This section identifies which of 13 crystals that contain indium has a formation energy of -1.21 eV/atom, within 0.06 eV/atom. The formation energy is calculated for one candidate at a time with MACE-MPA-0 in MACE 0.3.16.

Each candidate's mean nearest-neighbour distance has been determined in earlier calculations. The values are as follows.

| candidate | structure | mean nearest-neighbour distance (Å) |
|---|---|---|
| Al3GaIn3P7 | R3m | 2.4409 |
| In2Se3 | Ia-3 | 2.7197 |
| AlIn2Cu3O6 | P-3m1 | 1.9282 |
| Sc2Al3InN6 | P3m1 | 1.9788 |
| YSc3In2P5N | C2/m | 2.4811 |
| ScGaInN3 | I4mm | 2.1026 |
| Al3In | Cu3Au type | 2.9867 |
| AlGa2InSb4 | P3m1 | 2.7039 |
| In2PO5 | P-1 | 1.7847 |
| TiIn2Ag | P3m1 | 2.9540 |
| In3Ag2 | P-3m1 | 2.8856 |
| LiInO | P4/mmm | 2.1684 |
| AlInCu2Se4 | P-3m1 | 2.3686 |

Earlier calculations on crystals that contain indium indicate that mean nearest-neighbour distance and formation energy mostly rise together: a larger mean nearest-neighbour distance usually accompanies a higher formation energy. The candidates are chosen accordingly.

1. Calculated first, YSc3In2P5N has a formation energy of -0.84 eV/atom.
2. This is too high, so a crystal with a smaller mean nearest-neighbour distance is taken next: LiInO, whose mean nearest-neighbour distance is 2.1684 Å. It gives -1.23 eV/atom.

This crystal thus meets the target of -1.21 eV/atom within the tolerance and ends the search after two runs.